At what biaxial strain in the (0001) plane does the strain normal to the plane of TiAsCl (P3m1) reach 0.23 %, within 0.04 %? Calculations with PBE+D3(BJ) in GPAW answer the question. The calculations could be run only at -1, -0.5, +0.5 and +1 %.

A first run at +0.5 % returns -0.22 %. The result is too low. Basic physics says that a crystal that is stretched in a plane usually gets thinner across it. This makes -0.5 % the sensible next setting. It returns 0.22 %. It lies within the tolerance of the target. No further run is needed.